# Search among crystals that contain indium for a given elastic constant C11

Target for this search: an elastic constant C11 of 176.59 GPa, within 9.00 GPa, among 15 crystals that contain indium. The candidates are calculated one by one with PET-OMat-S in UPET 0.3.1. For each candidate, the mean nearest-neighbour distance is available from earlier work and is summarised here.

| candidate | structure | mean nearest-neighbour distance (Å) |
|---|---|---|
| Ga2InSb3 | P3m1 | 2.7205 |
| YAlInN3 | P3m1 | 2.2517 |
| AlInAu2O4 | R-3m | 2.0715 |
| Ba2TaInO6 | P4/mmm | 2.2041 |
| YInN2 | P3m1 | 2.2128 |
| Ba2NbInO6 | P4/mmm | 2.2147 |
| In4SbAsP2 | P-4m2 | 2.6496 |
| AlIn2Sb3 | P3m1 | 2.7803 |
| In3Co3Ni2Pd4 | P3m1 | 2.6013 |
| Ga4InAs5 | R3m | 2.5051 |
| Al3GaIn2Sb6 | P3m1 | 2.7280 |
| InAg9Sn2 | P-6m2 | 2.9437 |
| Mg2InCuS4 | I-42m | 2.3933 |
| InBSb2 | P-4m2 | 2.4951 |
| YIn4N5 | I4/mmm | 2.3189 |

Previous results for crystals that contain indium point to an opposing tendency, namely that a larger mean nearest-neighbour distance mostly accompanies a lower elastic constant C11. This informs the choice.

1. Starting with Al3GaIn2Sb6, the result was 76.48 GPa.
2. As the value is too low, the search moved to a smaller mean nearest-neighbour distance, choosing Mg2InCuS4 (2.3933 Å). The calculation gave 77.27 GPa.
3. The result falls short of the target. The next candidate is therefore AlInAu2O4, whose mean nearest-neighbour distance is smaller at 2.0715 Å. Its result was 177.88 GPa.

The result matches the target of 176.59 GPa, so this is the crystal that was looked for. The search took three runs.